Here's a search through 13 crystals that contain mercury for a Young's modulus of 14 GPa (tolerance 2 GPa). Each Young's modulus is a SevenNet-0 calculation in SevenNet, done one candidate at a time. Earlier calculations give the following mean nearest-neighbour distance for the candidates:

| candidate | structure | mean nearest-neighbour distance (Å) |
|---|---|---|
| Cd3HgSe2S2 | P3m1 | 2.6156 |
| Cu7HgTe2S6 | P3m1 | 2.2950 |
| ScHgF4 | R-3m | 2.2032 |
| Hg2SeS | Cm | 2.6357 |
| Mg2HgTe2Se | P3m1 | 2.7575 |
| Hg6TeSe5 | P3m1 | 2.7237 |
| ErHgSn | half-Heusler | 2.9800 |
| MgHg7O8 | P3m1 | 2.2107 |
| Zn3HgO4 | P3m1 | 2.0286 |
| ZnIn4HgO8 | F-43m | 2.1641 |
| Zn6CdHgSe8 | Cm | 2.5078 |
| ZnBeHg2Te4 | Pmm2 | 2.6152 |
| Mg3HgS4 | P3m1 | 2.4837 |

Looking at earlier results for crystals that contain mercury, those with a larger mean nearest-neighbour distance tend to have a lower Young's modulus. I used that to pick candidates.

Zn6CdHgSe8 comes first, at 48 GPa. Since the result is above the target, I picked a crystal with a larger mean nearest-neighbour distance, ErHgSn with 2.9800 Å, and got 14 GPa. This crystal fits 14 GPa, which means the search is over after two runs.